### Adjusting biaxial strain in the (0001) plane to reach a chosen density for In2CuGeO6 (P-6m2)

For In2CuGeO6 (P-6m2), at which biaxial strain in the (0001) plane does the density come to 6.280 g/cm³ within 0.009 g/cm³? This is settled by CHGNet 0.3.0 calculations in the chgnet package. Only -2.4, -1.2, 0, +1.2 and +2.4 % are on offer as run settings.

First run at 0 %: 6.343 g/cm³. Current result too high. Physically, stretching a crystal usually lowers its density. That points towards +1.2 %, which returns 6.282 g/cm³. Inside the tolerance, so no further runs are needed. Two runs in all.